Goal: find a crystal among 8 crystals of space group R3m with an effective electron mass of 0.83 mₑ ± 0.03 mₑ. Each candidate gets its own AM05 run in VASP 6.6.1. The crystal structures were relaxed with r2SCAN beforehand.

The table lists the band gap of each candidate, known from previous calculations.

```
candidate    band gap (eV)
Y2CdP2Br2              0.4
Al3In2As3P2            0.9
AlGa2In2P5             0.9
SiC                    1.8
CsKNb2O6               2.8
Y2MgP2Br2              1.2
ScAlSb2O6              3.3
RbKNb2O6               2.5
```

Earlier results for crystals of space group R3m show that those with a larger band gap mostly have a larger effective electron mass as well. That guides which candidate to try.

Candidate 1 is SiC, with an effective electron mass of 0.35 mₑ. Too low. Going to a larger band gap, I picked CsKNb2O6 (2.8 eV), which gives 1.46 mₑ. A straight line through the last two results puts the target at a band gap of about 2.2 eV. Among the remaining candidates, RbKNb2O6 comes nearest, at 2.5 eV. It gives 0.92 mₑ. Nothing found after three runs. The goal was 0.83 mₑ, and the results point to a band gap somewhere between 1.8 eV and 2.5 eV. No candidate left to try sits in that range. The nearest value came from RbKNb2O6, with 0.92 mₑ.